Here the question is which of 12 crystals of space group R3 reaches an effective hole mass of 1.5 mₑ, within 0.1 mₑ. The candidates are calculated with mBJ in VASP 6.6.1, one at a time. These calculations start from structures that had been relaxed with r2SCAN, not with the method used for the values themselves. The following table shows the band gap of the candidates, as found in earlier calculations.

| candidate | band gap (eV) |
|---|---|
| Sc2SnPbO6 | 3.42 |
| Al2SnPbO6 | 2.32 |
| Si5Ge2PbC4 | 0.64 |
| Zn2CdO3 | 1.97 |
| LuAl2InO6 | 4.76 |
| MgCdWGeO6 | 2.07 |
| Hg3SeS2 | 0.44 |
| La2LuScO6 | 4.53 |
| MgHfCdGeO6 | 5.05 |
| Si5Ge2SnC4 | 1.14 |
| ScGa5N6 | 3.39 |
| Mg2SiGeO6 | 6.80 |

The choice is guided by earlier results for crystals of space group R3. In these, a larger band gap mostly comes with a larger effective hole mass.

First we calculate ScGa5N6 and obtain 0.7 mₑ. Below the target: a larger band gap is needed, and MgHfCdGeO6, at 5.05 eV, gives 2.1 mₑ. A straight line through the last two results puts the target at a band gap of about 4.34 eV. Of the remaining candidates, La2LuScO6 comes nearest, with 4.53 eV, and gives 1.5 mₑ. Since the result lies within the tolerance of the target, this is the crystal we were searching for.